### Finding the share of Ge replaced by Ti at which Ge2N2O (Cmc2_1) reaches a target volume per atom

Which share of Ge replaced by Ti gives Ge2N2O (Cmc2_1) a volume per atom of 13.958 Å³, within 0.100 Å³? Runs with HSE06 in the unnamed code are carried out until this is settled. The setup permits calculations at 0, 25, 50, 75 and 100 %, and no other values can be chosen.

The first run, at 100 %, gives 16.200 Å³. An initial value above the target, obtained at the limit of the range, left settings on only one side to try. Next was 50 %: 15.335 Å³.

The result approached the target but did not reach it. The next run, at 0 %, gives 13.897 Å³. Since this is within the tolerance, the search is complete.